## Finding the pressure that gives HgSe (rock salt) a set Fermi velocity

At which pressure does the Fermi velocity of HgSe (rock salt) come to 7.163 ×10⁵ m/s? We accept results within 0.040 ×10⁵ m/s. The calculations use LDA in FLEUR. The structures used here come from an earlier relaxation with r2SCAN. Only the following settings are possible for the runs: 0, 1.5, 3, 4.5 and 6 GPa.

At 0 GPa, the first run gives 6.651 ×10⁵ m/s. The search started at one end of the range, and the result was too low. That leaves only the settings on one side. I chose 1.5 GPa for the next run. The result was 6.867 ×10⁵ m/s.

Fitting a straight line to the last two runs, we expect the target at about 3.6 GPa. We run at 3 GPa, as close as we can get. The result is 7.063 ×10⁵ m/s. The last step helped, but it was too small. The next run is at 4.5 GPa, further on. It gives 7.247 ×10⁵ m/s. The settings 3 GPa and 4.5 GPa are neighbours. The target of 7.163 ×10⁵ m/s lies between their results. Neither result is within the tolerance. The closest one is 4.5 GPa, with 7.247 ×10⁵ m/s. A straight line between the two results reaches the target at about 3.8 GPa.